**LiMnO2 (P-1): finding the biaxial strain in the (001) plane that gives the wanted band gap**

At what biaxial strain in the (001) plane does LiMnO2 (P-1) get a band gap of 0.86 eV, within 0.02 eV? Calculations with PBE in VASP answer that. Runs were only possible at -4.5, -3, -1.5 and 0 %, so the answer is limited to those points.

The first run, at 0 %, gives 1.22 eV.

With the first run at the end of the range already too high, the search could only move one way. Running −1.5 % gave 1.11 eV.

The last two results, joined by a straight line, hit the target at roughly −4.9 %. So next is −4.5 %, giving 0.87 eV.

Close enough: the result is within tolerance, and three runs were needed in total.

If you want to check the numbers, every run is in the table below, in the order of the steps above.

\begin{tabular}{lr}
\hline
strain (\%) & band gap (eV) \\
\hline
0 & 1.22 \\
-1.5 & 1.11 \\
-4.5 & 0.87 \\
\hline
\end{tabular}